### Protocol: the biaxial strain in the (0001) plane needed for a target minimum direct gap of W4Se7S (P3m1)

The question is at which biaxial strain in the (0001) plane the minimum direct gap of W4Se7S (P3m1) reaches 1.115 eV, within 0.030 eV. I answer it with rev-vdW-DF2 calculations in VASP. The geometries had been relaxed with PBE+D3(BJ) before I ran these calculations. The protocol allows runs at -2, -1, 0, +1 and +2 % and at no other settings.

At -1 %, the first calculation yields 1.273 eV. This is too high. With only one run, I cannot tell which way to go, so I try -2 % next. It gives 1.423 eV.

A straight line through the last two runs reaches the target at about +0.1 %. The nearest available setting is 0 %, which gives 1.130 eV. This is close enough to 1.115 eV, so no further run is needed.